Which of 11 crystals that contain carbon has a refractive index at 589 nm with excitons of 1.733, within 0.020? We calculated the refractive index at 589 nm with excitons with HSE06+BSE in VASP, one candidate at a time. The structures used here had been relaxed with HSE06+D3. The table below lists the energy of the first bright exciton of each candidate from earlier calculations.

```
candidate,first bright exciton (eV)
H4CN2O (P-42_1m),5.4
H4CSN2 (P-42_1m),4.1
SnH9C3Cl (P2_1/m),4.5
CdH6C2 (P2_1/c),4.1
H4CSN2 (Pmc2_1),3.7
H3CF (P2_1/c),7.3
GeH9C3Cl (P2_1/m),4.9
PbH9C3Cl (P2_1/m),4.1
CuC2N3 (Cmcm),3.3
AgC2N3 (Cmcm),3.9
AgCN (P6mm),3.5
```

Earlier results for crystals that contain carbon show that those with a higher energy of the first bright exciton mostly have a lower refractive index at 589 nm with excitons. We used this to guide the choice.

1. The first calculation, for SnH9C3Cl, gives 1.773.
2. The result exceeds the target. GeH9C3Cl, with its higher energy of the first bright exciton of 4.9 eV, gives 1.725.

It is therefore the crystal we were looking for. The search took two runs.